How the biaxial strain in the (001) plane was adjusted to set the density of Cu5AuSn4Bi2 (Cm)

In this example we wanted to know at which biaxial strain in the (001) plane the density of Cu5AuSn4Bi2 (Cm) reached 10.033 g/cm³, within 0.010 g/cm³. We answered this with PBEsol calculations in VASP. We could only run calculations at -2.25, -1.5, -0.75 and 0 %, so we limited the search to these settings.

The first run, at -0.75 %, gave 9.865 g/cm³. At this point the value was too low. We knew that stretching a crystal usually lowers its density, so we chose -2.25 % as the next setting, on the side that this pointed to. It gave 10.030 g/cm³. This was within the tolerance, so the search stopped here.